### Finding a chosen minimum direct gap among crystals that contain aluminium

This entry searches 13 crystals that contain aluminium for one with a minimum direct gap of 2.7 eV, within 0.1 eV. Each candidate is calculated in turn with PW91 in FLEUR MaX-R8.1. The structures used here come from an earlier relaxation with PBE.

The table below gives the known mean atomic mass for each candidate.

\begin{tabular}{lrr}
\hline
candidate & structure & mean atomic mass (u) \\
\hline
AlH3 & R-3c & 7.5 \\
AlAgTe2 & I-42d & 97.5 \\
Al2In2SbAs2P & Pm & 73.3 \\
LuAl2BiO6 & R32 & 53.4 \\
YAlInN3 & I4mm & 45.5 \\
Al3BAs2P2 & Pmm2 & 37.9 \\
Al2SbAs & P-4m2 & 62.7 \\
Sc5Al2N7 & R-3m & 26.9 \\
YSc2AlN4 & R3m & 32.7 \\
LaLuAl2O6 & P-3m1 & 46.4 \\
AlInCu2O4 & P-3m1 & 41.6 \\
AlIn3Cd2O8 & R-3m & 51.7 \\
Al2GaInSb4 & P-4m2 & 90.7 \\
\hline
\end{tabular}

As a guide, earlier results show that crystals that contain aluminium with a higher mean atomic mass mostly have a smaller minimum direct gap. A first calculation for LaLuAl2O6 yields a minimum direct gap of 3.7 eV. That is above the target. Next comes Al2In2SbAs2P, with a higher mean atomic mass of 73.3 u, and it gives 0.3 eV. The last two results, joined by a straight line, suggest a mean atomic mass of about 54.3 u. Next is therefore LuAl2BiO6, at 53.4 u, the nearest remaining candidate, giving 2.6 eV. This crystal is within the tolerance, and the search is complete.